Selecting from crystals of 5 elements by effective hole mass

This example searches 9 crystals of 5 elements for an effective hole mass of 1.4 mₑ, within 0.1 mₑ. Using VASP with r2SCAN, we calculate the candidates one by one.

Each candidate's band gap has been calculated before, and the values are summarised below.

```
candidate       structure  band gap (eV)
Li2MgSnSe2S2           Pc            2.7
Zn3Cd6HgTe8Se2         C2            0.9
Sr3ZrHfTiO9          Amm2            3.0
Cd4Hg2Te4SeS           C2            0.5
Sn2Pb2TeSeS2           Pm            0.3
LaLuScAlO6             R3            4.4
BaWMoPbO8             I-4            3.9
Cs2CdPbBr3Cl3        Pmmm            1.5
Al3GaIn2Sb5As          Cm            0.6
```

In earlier results for crystals of 5 elements, the band gap and the effective hole mass have mostly risen together, so that a larger band gap usually means a larger effective hole mass. We follow this pattern when choosing the next candidate.

For the first candidate, Cd4Hg2Te4SeS, the effective hole mass is 0.1 mₑ. As the value falls short of the target, a crystal with a larger band gap is chosen next. This is Sr3ZrHfTiO9, at 3.0 eV, and the result is 1.4 mₑ. This matches the target within the tolerance, so this crystal is the one we were looking for.